The pressure at which ScN (rock salt) reaches the wanted lattice parameter a

To find the pressure at which ScN (rock salt) has a lattice parameter a of 4.4261 Å (within 0.0020 Å), I did a series of PBEsol runs with Quantum ESPRESSO 7.5. I should mention that I'm limited to 0, 1.5, 3 and 6 GPa, and runs at any other setting aren't possible.

The first run, at 1.5 GPa, gave 4.4548 Å.

Because pressure usually shortens the lattice parameters, a value that is too high tells you which side of the range to search. I therefore went to 6 GPa and got 4.4256 Å.

That falls within the tolerance, so no further runs were needed.